Tuning the mean nearest-neighbour distance of Zn5Te3Se2 (I-4m2) by varying the strain along [001] under uniaxial stress

For Zn5Te3Se2 (I-4m2), which strain along [001] under uniaxial stress gives a mean nearest-neighbour distance of 2.5725 Å, to within 0.0007 Å? Calculations with PBE, run in VASP 6.6.1, will tell us. The set of available settings is limited to -3, -1.5, 0, +1.5 and +3 %.

The first run, at 0 %, gives 2.5781 Å. Our value is too high. It is known that stretching a crystal usually moves its atoms apart, so the search continues with -1.5 %. This gives 2.5748 Å.

A straight line through the last two runs reaches the target at about -2.5 %. The nearest available setting is -3 %, which gives 2.5722 Å. This meets the target: at -3 %, the result is 2.5722 Å. The search took three runs.